## A crystal with a chosen mean nearest-neighbour distance among crystals that contain antimony

Which of 13 crystals that contain antimony has a mean nearest-neighbour distance of 2.129 Å, within 0.020 Å? Runs with PET-MAD-S 1.6 in UPET test one candidate at a time. Each candidate's mean atomic mass is already available:

| candidate | structure | mean atomic mass (u) |
|---|---|---|
| GaSbN2 | P3m1 | 54.87 |
| TaNb3Sb2As2 | Cm | 106.63 |
| Ga2SbAs | F-43m | 84.03 |
| Ga3SbAsP | Imm2 | 72.80 |
| In4SbAs3 | Cm | 100.73 |
| Al3SbP2 | Imm2 | 44.11 |
| GaIn2Sb2N | P3m1 | 92.81 |
| Al3SbPN | Cm | 41.28 |
| InNi2Sb | Pmn2_1 | 88.49 |
| Ga6SbAs3P2 | P3m1 | 68.90 |
| CuAg3Sb4S8 | Pm | 70.67 |
| In3SbP2 | C222_1 | 88.03 |
| In2SbP | Cm | 95.59 |

The choice uses a trend seen before in crystals that contain antimony. Crystals of this kind with a higher mean atomic mass mostly have a larger mean nearest-neighbour distance.

First candidate: CuAg3Sb4S8. Its mean nearest-neighbour distance comes out at 2.436 Å. Above the target. Next candidate: Al3SbPN, with a lower mean atomic mass of 41.28 u. Result: 2.121 Å. This crystal is the one sought. The search ends.